The minimum direct gap of WMoO6 (Amm2) should come to 1.612 eV (tolerance 0.020 eV). The biaxial strain in the (001) plane is varied, and each setting is calculated with revPBE in SIESTA 5.4.2. Calculations are limited to -2, -1, 0, +1 and +2 %.

At 0 % the result is 1.490 eV.

Since the value is too low and the trend is unknown, a test run follows at -2 %: 1.722 eV.

Straight-line estimate: -1.1 %. The run at -1 %, nearest to it, yields 1.600 eV.

This meets the target of 1.612 eV. Search ends.